The task is to find which of 11 point defects in crystals that contain sulfur has a change in volume per atom of −2.04 %, within 0.30 %. The change in volume per atom is calculated for one candidate at a time, with PET-OMat-S+D3(BJ) in UPET 0.3.1.

The following table gives the distance to the site's neighbours of each candidate. The values come from earlier calculations.

<table>
<tr><th>candidate</th><th>crystal structure</th><th>defect</th><th>mean distance to neighbours (Å)</th></tr>
<tr><td>Al4TeSe2S</td><td>P3m1</td><td>6.25% Sn, +0.75% biaxial strain in the (0001) plane</td><td>2.656</td></tr>
<tr><td>ZrHf3Se3S5</td><td>Cm</td><td>V-doped, cell of 24 atoms</td><td>2.469</td></tr>
<tr><td>ZrSnSe2S2</td><td>P3m1</td><td>N-doped, cell of 24 atoms</td><td>2.184</td></tr>
<tr><td>ZnGa2S4</td><td>I-4</td><td>Co-doped, cell of 35 atoms</td><td>2.236</td></tr>
<tr><td>CdHgS2</td><td>P3m1</td><td>25% Br</td><td>2.926</td></tr>
<tr><td>GaS</td><td>R-3m</td><td>7.14% C</td><td>1.937</td></tr>
<tr><td>ZrSn2Se5S</td><td>P3m1</td><td>Al-doped, cell of 36 atoms</td><td>2.594</td></tr>
<tr><td>Hf3Se5S</td><td>P3m1</td><td>Br-doped, cell of 36 atoms</td><td>2.771</td></tr>
<tr><td>WMoSeS3</td><td>P3m1</td><td>16.7% Bi</td><td>2.969</td></tr>
<tr><td>ZnHgSeS</td><td>Pmm2</td><td>I-doped, cell of 32 atoms</td><td>2.898</td></tr>
<tr><td>SbSI</td><td>Pnma</td><td>Te-doped, cell of 24 atoms</td><td>2.971</td></tr>
</table>

Among point defects in crystals that contain sulfur, a larger distance to the site's neighbours mostly goes with a larger change in volume per atom. The search uses this to pick candidates.

The first run is for CdHgS2 with 25% Br. It gives 11.39 %. Too high a value calls for a smaller distance to the site's neighbours. The next candidate is GaS with 7.14% C, at 1.937 Å. The result is −2.18 %. The result matches the target of −2.04 % within the tolerance. The search ends with this crystal.